To find the thickness of a film with (111) faces at which the ionisation energy of Cu2O (Pn-3m) is 4.767 eV, within 0.020 eV, I ran a series of calculations with PBE in CP2K 2026.2. The crystal structures themselves had been relaxed beforehand with PBEsol. I should add that I can only run the calculations at 4.9, 7.3, 9.8 and 12.2 Å and at nothing in between.

The first run, at 9.8 Å, gave 4.849 eV. This was above the target, but with only one run I could not tell which direction to take, so I tried 4.9 Å next and got 5.217 eV. Since the last step made things worse, I went to 12.2 Å on the other side instead, where the result was 4.777 eV. Since this lies within the tolerance, the search was complete after three runs.